For MgAl2SnO6 (P-3m1), which biaxial strain in the (0001) plane brings the mean nearest-neighbour distance to 1.8734 Å, within 0.0009 Å? We calculate it with PBE+D3(BJ), using GPAW. Only -3, -2, -1 and 0 % are possible settings for a run here.

Starting from 0 %, we obtain 1.8915 Å.

We are too high at the moment. We know that stretching a crystal usually moves its atoms apart. That points to -2 %, which gives 1.8793 Å.

From the last two runs, a straight line gives about -3.0 %. Closest available is -3 %, which gives 1.8733 Å.

That is within the tolerance, so the search stops here.

All the runs so far appear below, from first to last.

| strain (%) | mean nearest-neighbour distance (Å) |
|---|---|
| 0 | 1.8915 |
| -2 | 1.8793 |
| -3 | 1.8733 |